**SrMoO3 (I4/mcm): the pressure required for a given shortest interatomic distance**

Calculations with PBEsol in the unnamed plane-wave code were used to find the pressure at which SrMoO3 (I4/mcm) has a shortest interatomic distance of 1.982 Å, within 0.001 Å. No runs can be made at settings other than -2, -1, 0, 0.3, 0.7, 1.5, 3, 5, 7.5 and 10 GPa.

The search was started at 0 GPa, where 1.976 Å was obtained. The run so far gave a value that is too low, and pressure usually brings the atoms closer together. This points towards -1 GPa, which was run next and gave 1.979 Å. A straight line through the last two runs reaches the target at about -2.00 GPa. The nearest available setting, -2 GPa, was run next and gave 1.982 Å. The target of 1.982 Å is met within the tolerance, so no further runs were needed.

The table below gives every run mentioned above, in the sequence in which it was carried out.

| pressure (GPa) | shortest distance (Å) |
|---|---|
| 0 | 1.976 |
| -1 | 1.979 |
| -2 | 1.982 |